Here we look for a strain along [010] under uniaxial stress that brings the uniaxial stress of ScAlCu2O4 (C2/m) to 1.0 GPa. The tolerance is 0.2 GPa. The runs use PET-OMat-S+D3(BJ) in UPET. The calculations can be done at -1, -0.5, +0.5 and +1 %. No other settings are available.

The first run, at -1 %, gives -2.1 GPa. With the value too low, we look to what we know: more stretching needs more tensile stress. This points to -0.5 %, which gives -1.0 GPa. Using a straight line through the last two runs, we expect the target near +0.41 %. The closest setting is +0.5 %, and it gives 1.0 GPa. That is within the tolerance, so the search stops here.